For 8 crystals that contain oxygen, the question is which one has an effective hole mass of 0.5 mₑ, give or take 0.1 mₑ. The effective hole mass of each candidate is calculated in turn with revPBE+D3(BJ) in CP2K. Before these calculations, the crystal structures had been relaxed with PBE.

Each candidate's minimum direct gap comes from earlier calculations and is shown in the following table.

| candidate | minimum direct gap (eV) |
|---|---|
| GaInSn2O6 (R3) | 1.525 |
| CaGe2O5 (P-1) | 2.402 |
| CaZn3O4 (Pm) | 1.410 |
| SrCdTeO (Cmcm) | 0.363 |
| SrSnO3 (Pnma) | 1.810 |
| SrZnTeO (Cmcm) | 1.430 |
| LiGaSn2O6 (R3) | 2.034 |
| SiO2 (C2) | 6.892 |

Earlier results for crystals that contain oxygen show that those with a larger minimum direct gap mostly have a larger effective hole mass. This guides the choice of candidates.

Starting with SrZnTeO, the calculation gives 0.3 mₑ. Since the value is below the target, a candidate with a larger minimum direct gap is chosen: SrSnO3, at 1.810 eV. Its result is 2.2 mₑ. Since the value is above the target, a candidate with a smaller minimum direct gap is chosen: GaInSn2O6, at 1.525 eV. Its result is 2.0 mₑ. After three runs, the search ends without a match. Judging from the computed results and the search rule, the minimum direct gap of the wanted crystal is expected to lie between 1.430 eV and 1.525 eV. No remaining candidate has a minimum direct gap in that interval. The closest result was that of SrZnTeO, with 0.3 mₑ.